Which of 12 films with (110) faces has an electron affinity of 2.039 eV, within 0.100 eV? The electron affinity is calculated with HSE06 in VASP for one candidate at a time. All crystal structures come from a prior relaxation with PBEsol.

The table below lists the band gap of every candidate, taken from earlier calculations.

```
candidate     crystal structure                     film  band gap (eV)
YInP2(110)                    –    8 Å, Y at the surface          1.116
BP(110)             zinc blende                   11.2 Å          1.027
PbSe(110)             rock salt                    8.6 Å          1.634
NaBr(110)             rock salt                    6.3 Å          4.583
InN(110)            zinc blende                    5.3 Å          1.397
Si3SeO5(110)                  –  11 Å, Se at the surface          3.712
HgS(110)            zinc blende                   18.7 Å          0.984
YScN2(110)               P4/mmm                    4.7 Å          1.412
MgScGa(110)                   –   9 Å, Sc at the surface          0.414
AlP(110)            zinc blende                    9.7 Å          1.666
AlAs(110)           zinc blende                   10.0 Å          1.395
CuInS2(110)               I-42d                    7.8 Å          1.763
```

For films with (110) faces, earlier results indicate that electron affinities mostly fall as band gaps rise. Candidates are chosen accordingly.

1. First candidate: AlAs(110). Its electron affinity is 4.418 eV.
2. Too high. Next is Si3SeO5(110), with the larger band gap of 3.712 eV, giving 3.494 eV.
3. Above target. NaBr(110), whose band gap is larger at 4.583 eV, gives 2.027 eV.

This crystal is the one sought. Search complete.